**Screening crystals of three elements for a given minimum direct gap**

Sought: a crystal among 11 crystals of three elements with a minimum direct gap of 6.2 eV, to within 0.2 eV. Calculations use PBE+D3 in SIESTA, one candidate after another.

Earlier calculations supply the formation energy for all candidates, which are listed here.

| candidate | formation energy (eV/atom) |
|---|---|
| AlGa5As6 (Cm) | -0.38 |
| LaIO (P4/nmm) | -2.99 |
| MgSnO2 (P4mm) | -1.86 |
| Ga3In2N5 (C2) | -0.40 |
| Al7InP8 (R3m) | -0.58 |
| CaMgF4 (Pmn2_1) | -3.81 |
| Mg5ZnSe6 (P4/mmm) | -1.21 |
| LuInO3 (Pnma) | -2.65 |
| Bi2SeO2 (R-3m) | -0.73 |
| CsClO3 (R3m) | -0.98 |
| Mg3AsP (Pmm2) | -0.58 |

Earlier results for crystals of three elements link formation energy and minimum direct gap: where the formation energy is higher, the minimum direct gap is mostly smaller. This rule guides the search. The first calculation, for LuInO3, gives 2.4 eV. That is too low, so a crystal with a lower formation energy comes next: CaMgF4, with -3.81 eV/atom. It gives 6.3 eV. It is therefore the crystal that was sought, and no further candidates need checking.